# Screening crystals of space group R-3m for a wanted mean nearest-neighbour distance

Here the search is over 10 crystals of space group R-3m for a mean nearest-neighbour distance of 2.779 Å, allowing 0.020 Å. The calculations are done one at a time with PBEsol in VASP.

The table below lists the mean atomic mass of each candidate, which is known in advance.

| candidate | mean atomic mass (u) |
|---|---|
| Cs4HfGeCl12 | 67.1 |
| LiAuBr2 | 90.9 |
| Ni4RuSi10 | 41.1 |
| Zr2HfSiO8 | 43.1 |
| CeHf | 159.3 |
| Ca2N | 31.4 |
| Mo4Se3 | 88.7 |
| ZrTa4C5 | 87.5 |
| Fe6CuSn4 | 79.4 |
| Co3Pd2 | 77.9 |

Earlier results show that, for crystals of space group R-3m, those with a higher mean atomic mass mostly have a larger mean nearest-neighbour distance. The choice of candidates follows this. The first candidate is Cs4HfGeCl12, with a mean nearest-neighbour distance of 2.651 Å. Too low, so the next choice is Fe6CuSn4, whose mean atomic mass is higher at 79.4 u. The result is 2.511 Å. The rule of thumb fails for Fe6CuSn4, whose result is further off. The mean atomic mass is only part of the picture, so the search continues. Since the result is too low, I moved to a crystal with a higher mean atomic mass, namely LiAuBr2 (90.9 u), which gives 2.783 Å. This crystal matches the target within tolerance, which ends the search.